The target is a density of 8.06 g/cm³ for CeNi4Si (Cmmm), to within 0.01 g/cm³. Runs with PBE in VASP 6.6.1 at different values of the biaxial strain in the (001) plane are used to locate it. Only the settings -1.5, -0.75, 0, +0.75 and +1.5 % were available for the runs.

Starting at 0 %, we obtain 8.02 g/cm³. Because stretching a crystal usually lowers its density, a result that is too low tells us which side of the range to try next. We therefore choose -1.5 % and obtain 8.17 g/cm³.

From a straight line through the latest two values, the target falls at roughly -0.40 %. Running the nearest setting, -0.75 %, gives 8.09 g/cm³. No available setting meets the tolerance. The neighbouring settings -0.75 % and 0 % give results on either side of the target of 8.06 g/cm³, but neither is close enough. The closer of the two is -0.75 %, at 8.09 g/cm³. A straight line between the two results reaches the target at about -0.43 %.